Sought: which of 10 point defects in crystals that contain cadmium has a change in volume per atom of -1.385 %, within 0.100 %. The change in volume per atom is calculated with MACE-MPA-0 in MACE, one candidate at a time. Values of distance to the site's neighbours from earlier calculations are given for each candidate in the table below.

\begin{tabular}{lrrr}
\hline
candidate & crystal structure & defect & mean distance to neighbours (Å) \\
\hline
Zn3CdSe2S2 & P3m1 & 16.7\% Al & 2.3942 \\
Cd5Hg2Te6Se & Imm2 & P-doped, cell of 28 atoms & 2.5339 \\
Cd3TeSeS & P3m1 & Br-doped, cell of 36 atoms & 3.0240 \\
Mg2CdO3 & P-3m1 & N-doped, cell of 24 atoms & 2.2357 \\
HfAl2CdO6 & P-3m1 & Cu-doped, cell of 40 atoms & 2.1583 \\
MgZnCd2Te4 & Amm2 & Sb-doped, cell of 32 atoms & 2.7563 \\
Cd3Hg3Se4S2 & P3m1 & Br-doped, cell of 36 atoms & 3.0203 \\
MgZnCdTe3 & P3m1 & Bi-doped, cell of 36 atoms & 2.8748 \\
MnCd2S3 & P3m1 & Cl-doped, cell of 24 atoms & 2.7326 \\
CdS & zinc blende & P-doped, cell of 32 atoms & 2.4935 \\
\hline
\end{tabular}

Earlier results for point defects in crystals that contain cadmium show that those with a larger distance to the site's neighbours mostly have a larger change in volume per atom. This was used to guide the choice.

First candidate: Bi-doped MgZnCdTe3. Result: 0.451 %. Above target, so the next candidate has a smaller distance to the site's neighbours: P-doped CdS at 2.4935 Å, giving 0.402 %. The value lies above the target. A smaller distance to the site's neighbours is therefore sought, and N-doped Mg2CdO3, at 2.2357 Å, gives 0.127 %. The result is too high, so a crystal with a smaller distance to the site's neighbours is taken next: Cu-doped HfAl2CdO6, with 2.1583 Å. It gives -2.117 %. Result of the search: no match. The distance to the site's neighbours of the wanted crystal is bounded by the results so far and by the search rule to the range from 2.1583 Å to 2.2357 Å. The untried candidates include no crystal in this range. The closest value, -2.117 %, was obtained for Cu-doped HfAl2CdO6.